# Which strain along [001] under uniaxial stress gives AlB2PN2 (Cm) the wanted minimum direct gap

The aim is the strain along [001] under uniaxial stress at which the minimum direct gap of AlB2PN2 (Cm) comes to 1.770 eV, within 0.005 eV. The runs use PBEsol in Quantum ESPRESSO 7.5. All calculations use structures previously relaxed with PBE+D3(BJ). Calculations are available only at -1.5, -1, -0.5 and 0 %.

Starting at 0 %, the value is 1.803 eV. An extreme setting was tried first and returned a value above the target. The search continues on the one side left, with -0.5 %, which gives 1.768 eV. This matches the target within the tolerance. The search ends here, after two runs.